## Dependence of the density of TiWGe2 (Pmm2) on strain along [001] under uniaxial stress

Calculations with r2SCAN in VASP are used to find the strain along [001] under uniaxial stress at which TiWGe2 (Pmm2) has a density of 10.079 g/cm³, within 0.004 g/cm³. No settings other than -2.25, -1.5, -0.75 and 0 % can be used for runs.

The initial calculation is performed at 0 % and yields 9.990 g/cm³. Because stretching a crystal usually lowers its density, and the value so far is too low, the search was moved to -0.75 %. A value of 10.020 g/cm³ was found. The last two runs, joined by a straight line, point to about -2.23 %. The nearest setting that can be used is -2.25 %, where 10.079 g/cm³ is found. This is within the tolerance, and the search ends after three runs.

A complete list of the runs, in the order in which they were carried out, is given below.

| strain (%) | density (g/cm³) |
|---|---|
| 0 | 9.990 |
| -0.75 | 10.020 |
| -2.25 | 10.079 |